We look for the biaxial strain in the (001) plane that brings the mean nearest-neighbour distance of MgZnO2 (Pmn2_1) to 1.973 Å, to within 0.001 Å, calculating with AM05 in SIESTA 5.4.2. The settings available for the runs were -0.8, 0, +0.8 and +1.6 %, and no others.

Starting with +0.8 %, we get 1.983 Å. The value so far is too high. Since stretching a crystal usually moves its atoms apart, the next setting should lie on the side that corrects this, so we try -0.8 %, which gives 1.973 Å. The result is within the tolerance, so the search is complete after two runs in total.